The target is a density of 6.004 g/cm³, with a tolerance of 0.300 g/cm³, among 10 crystals that contain niobium. Each candidate is calculated in turn with r2SCAN in the unnamed plane-wave code.

Known values of mean atomic mass for all candidates are listed here.

```
candidate            mean atomic mass (u)
NbAlMo (P3m1)                       71.95
NbH2 (fluorite)                     31.64
NbVO4 (Pmn2_1)                      34.64
MgNb2O6 (C2/m)                      34.01
TaNbN2 (Imm2)                       75.47
Zr2Hf2TaNbN6 (Amm2)                 74.78
ZrTaNbRu3 (P4mm)                   111.38
ZrHfNb2N4 (P-6m2)                   63.94
BaNb2PbO6 (P4/mmm)                  62.63
HfNbSi (Ima2)                       99.83
```

Within crystals that contain niobium, earlier results point to a higher density for those with a higher mean atomic mass, in most cases. This serves as a guide in the search.

1. The search begins with TaNbN2, which gives 11.576 g/cm³.
2. Since the value is above the target, a candidate with a lower mean atomic mass is chosen: MgNb2O6, at 34.01 u. Its result is 4.557 g/cm³.
3. A linear estimate from the last two results gives a mean atomic mass of about 42.56 u. With 34.64 u, NbVO4 is the closest of the remaining crystals, and it yields 4.733 g/cm³.
4. Since the value is below the target, a candidate with a higher mean atomic mass is chosen: BaNb2PbO6, at 62.63 u. Its result is 7.662 g/cm³.

Outcome of the search: no match. From the guiding rule and the results so far, the mean atomic mass sought is between 34.64 u and 62.63 u. Among the candidates that remain untried, none has a value in this range. Of all the computed crystals, NbVO4 came closest, at 4.733 g/cm³.